Question: at which biaxial strain in the (11-20) plane does the mean nearest-neighbour distance of SiO2 (P6_222) reach 1.603 Å, within 0.001 Å? Answered with LDA calculations in CP2K. Only the settings 0, +1, +2 and +3 % are open for runs.

First run at +2 %: 1.610 Å. So far the result is too high. Because stretching a crystal usually moves its atoms apart, the search moves to 0 %. The result there is 1.603 Å. This meets the target within the tolerance, and no further runs are needed.